The thickness of a film with (001) faces at which BaSe (rock salt) reaches the wanted electron affinity

The question was at which thickness of a film with (001) faces the electron affinity of BaSe (rock salt) reaches 2.448 eV, to within 0.020 eV. I've tried to answer it with PBEsol calculations in GPAW 26.7.0. Bear in mind that the only settings available for runs are 6.6, 9.8, 13.1 and 16.4 Å.

I started at 6.6 Å, which gave 2.223 eV. The first run used a setting at one end of the range, and its result was too low. That leaves only the settings on one side, so I tried 13.1 Å next, which gave 2.493 eV.

With the target somewhere between the values at 6.6 Å and 13.1 Å, the obvious next step was a run at 9.8 Å. It came out at 2.448 eV. That falls within the tolerance, so no further runs were needed.

I've listed every run below in the order it was carried out.

```
thickness (Å),electron affinity (eV)
6.6,2.223
13.1,2.493
9.8,2.448
```